### Searching crystals that contain nitrogen for a given formation energy

One candidate at a time, PET-OMat-S+D3(BJ) calculations in UPET give the formation energy of 14 crystals that contain nitrogen until one reaches -0.753 eV/atom, within 0.080 eV/atom. Earlier calculations give the mean nearest-neighbour distance of each candidate:

| candidate | mean nearest-neighbour distance (Å) |
|---|---|
| ScGaIn2N4 (R3m) | 2.243 |
| Sr3NCl3 (Pm-3m) | 2.846 |
| B4AsN3 (P-6m2) | 1.624 |
| Ge3Sn3N8 (R3) | 1.900 |
| GeSn2N4 (P2_1/m) | 1.929 |
| ZnSnN2 (F-43m) | 2.048 |
| YScIn2N4 (Pmm2) | 2.302 |
| Si3N4 (Fd-3m) | 1.803 |
| H4C8N (P-1) | 1.177 |
| GeSn2N4 (Pm) | 1.948 |
| Si2GeSn2CN8 (Pm) | 1.715 |
| Y2AlGaN4 (R3m) | 2.233 |
| LuN (rock salt) | 2.357 |
| ScGaInN3 (P2_1) | 2.018 |

Earlier results for crystals that contain nitrogen show that a larger mean nearest-neighbour distance mostly goes with a lower formation energy. This guides the choice.

The first candidate is GeSn2N4 (P2_1/m). Its formation energy comes out as 0.071 eV/atom. Above target, so YScIn2N4 is chosen for its larger mean nearest-neighbour distance of 2.302 Å. It yields -0.931 eV/atom. Linear estimate from the last two results: a mean nearest-neighbour distance near 2.236 Å. Of the remaining candidates, Y2AlGaN4, at 2.233 Å, comes nearest. Result: -1.181 eV/atom. The rule of thumb fails for Y2AlGaN4, whose result drifted from the target. More than mean nearest-neighbour distance is at work. To bring the value up, the next candidate has a smaller mean nearest-neighbour distance: ScGaInN3 (2.018 Å). It returns -0.792 eV/atom. This is the crystal that was looked for.